Problem: which of 11 crystals that contain magnesium has a shear modulus of 12.8 GPa, within 2.0 GPa? The shear modulus is calculated with MACE-MPA-0 in MACE, one candidate at a time. From earlier calculations, the mean nearest-neighbour distance of every candidate is known. The values are:

```
candidate             mean nearest-neighbour distance (Å)
MgZn3Cd2S6 (P31m)                                   2.402
MgPb6Se7 (R-3m)                                     3.040
MgZn4O5 (R-3m)                                      2.155
MgSi2O4 (Imma)                                      1.793
Ca2Mg4Bi3As (Cm)                                    2.896
Mg2ZrO4 (Imma)                                      2.058
Mg12Co5Ni (C222)                                    2.639
Li2MgHg (P4/mmm)                                    2.961
Mg2AlInO5 (P6_3/mmc)                                1.955
Mg4SiPbO8 (F-43m)                                   1.913
Mg2Co2N (P4/mmm)                                    2.114
```

In earlier results for crystals that contain magnesium, the mean nearest-neighbour distance and the shear modulus mostly move in opposite directions: a larger mean nearest-neighbour distance, a lower shear modulus. This trend guides the search among the candidates.

First candidate: Mg12Co5Ni, with 24.8 GPa. Too high. Next is a crystal with a larger mean nearest-neighbour distance, namely Li2MgHg (2.961 Å), which gives 13.9 GPa. The tolerance is met, and the search ends with this crystal.